### Finding the biaxial strain in the (001) plane that gives MnPS3 (C2/m) a chosen mean nearest-neighbour distance

Using optB88-vdW in SIESTA, we look for the biaxial strain in the (001) plane that brings the mean nearest-neighbour distance of MnPS3 (C2/m) to 2.184 Å, within 0.001 Å. Keep in mind that the settings are fixed in advance. Only 0, +0.8, +1.6 and +2.4 % can be used.

As a starting point, we take +0.8 %. The result is 2.186 Å.

To correct a value that is too high, we use the fact that stretching a crystal usually moves its atoms apart. This leads to 0 %, and the run gives 2.181 Å. Here the search stops without success. The results for the neighbouring settings 0 % and +0.8 % fall on opposite sides of 2.184 Å, and both miss the tolerance. The closer one is +0.8 %, at 2.186 Å. A straight-line estimate between them gives about +0.48 %.